Target: a minimum direct gap of 0.322 eV for Cd4Te3Se (P3m1), within 0.004 eV, to be reached by adjusting the biaxial strain in the (0001) plane. Runs use PBE+D3(BJ) in PySCF. The crystal structures had been relaxed with PBE before these calculations. The settings open to us are limited to -2, -1, 0, +1 and +2 %.

The first run, at +1 %, gives 0.338 eV.

That is too high, and one run does not show which way to go, so a second run is made at +2 %. It gives 0.353 eV.

Following a straight line through the last two runs, about -0.1 % should hit the target. At 0 %, the nearest setting available, the result is 0.320 eV.

Close enough to 0.322 eV, and the search stops here.